A crystal with a target mean nearest-neighbour distance among crystals of space group C2/m

Here 13 crystals of space group C2/m are screened for a mean nearest-neighbour distance of 1.97 Å, within 0.03 Å. The mean nearest-neighbour distance of each candidate is computed separately with MACE-MPA-0 in MACE 0.3.16. The candidates and their known mean atomic masses are listed below.

| candidate | mean atomic mass (u) |
|---|---|
| AlBiO3 | 56.8 |
| Sc3GaN4 | 32.6 |
| Hf2Ta3O10 | 70.7 |
| HfTiNb2C4 | 57.5 |
| Si2Pb | 87.8 |
| Fe3P2O10 | 26.0 |
| Zr3Ti2O10 | 35.3 |
| GaInAg2O4 | 58.0 |
| TiTaAl2 | 70.7 |
| Ta3NbO8 | 63.6 |
| Sr2SO5 | 35.9 |
| Ta4VC5 | 83.5 |
| Al3Cu2AgO6 | 34.3 |

Earlier results for crystals of space group C2/m point to a relation between mean atomic mass and mean nearest-neighbour distance. A higher mean atomic mass mostly comes with a larger mean nearest-neighbour distance. The search is guided by this relation.

The first candidate is Sr2SO5. Its mean nearest-neighbour distance comes out as 1.79 Å. A result that is too low calls for a higher mean atomic mass. The candidate AlBiO3 has 56.8 u. It yields 1.98 Å. The result meets the target of 1.97 Å within the tolerance. This crystal is the one sought, and the search ends after two runs.